## Selection of a crystal from crystals of space group P4/mmm by its mean nearest-neighbour distance

A crystal with a mean nearest-neighbour distance of 2.75 Å, to within 0.02 Å, is to be found among 9 crystals of space group P4/mmm. Each candidate is calculated in turn with PW91 in VASP 6.6.1. The following table gives the known mean atomic mass of each candidate.

```
candidate  mean atomic mass (u)
Ti2CuRu                      65
TaMo5                       110
ZrPbSeO2                     82
FePd                         81
ZnFeO2                       38
BaSrHf2O6                    68
BaHf2SnO6                    71
NiCuHg2                     131
Cd2AsH                       75
```

Earlier results for crystals of space group P4/mmm show that those with a higher mean atomic mass mostly have a larger mean nearest-neighbour distance. This was used to guide the choice of candidates.

For the first candidate, ZrPbSeO2, a value of 2.40 Å is found. Since the value is too low, a candidate with a higher mean atomic mass is chosen. NiCuHg2 (131 u) gives 2.76 Å. The target of 2.75 Å is matched within the tolerance by this crystal, and the search was closed after two runs.